# Candidates among films with (10-11) faces for a wanted density of states near the Fermi level

The question was which of these 14 films with (10-11) faces has a density of states near the Fermi level of 0.93 states/eV per atom, give or take 0.02 states/eV per atom. I ran the candidates one by one with PBEsol in the unnamed plane-wave code.

Here is the mean nearest-neighbour distance of each candidate from earlier calculations.

```
candidate           crystal structure                     film  mean nearest-neighbour distance (Å)
Ta2N(10-11)                     P-31m                   13.4 Å                                2.099
Mo10S2O13(10-11)                    –   10 Å, S at the surface                                2.034
Zr2Hf5B14(10-11)                    –  15 Å, Zr at the surface                                2.008
Mo2O3(10-11)                     R-3c                    9.7 Å                                1.987
Ti3Sn(10-11)                 P6_3/mmc                   10.3 Å                                2.736
Zr13Hf2O10(10-11)                   –  12 Å, Hf at the surface                                2.179
TiFeO3(10-11)                     R-3                    8.3 Å                                1.858
CrB2(10-11)                    P6/mmm                    7.7 Å                                1.834
BaSi2(10-11)                   P6/mmm                   14.5 Å                                2.681
Mn2ZnO6(10-11)                  P-31m                   11.9 Å                                1.793
Ir3W(10-11)                  P6_3/mmc                   12.9 Å                                2.639
FeSn(10-11)                         –   8 Å, Sn at the surface                                2.538
Ta6Al7(10-11)                    R-3m                    8.7 Å                                2.636
Ta18Al19Ga2(10-11)                  –  13 Å, Ga at the surface                                2.628
```

I chose by mean nearest-neighbour distance. In earlier results for films with (10-11) faces, crystals with a larger mean nearest-neighbour distance mostly have a higher density of states near the Fermi level. I started with Mn2ZnO6(10-11), which gave 0.35 states/eV per atom. That is too low, so I picked a crystal with a larger mean nearest-neighbour distance: FeSn(10-11), at 2.538 Å. It gave 0.92 states/eV per atom. This one fits, so I stopped here.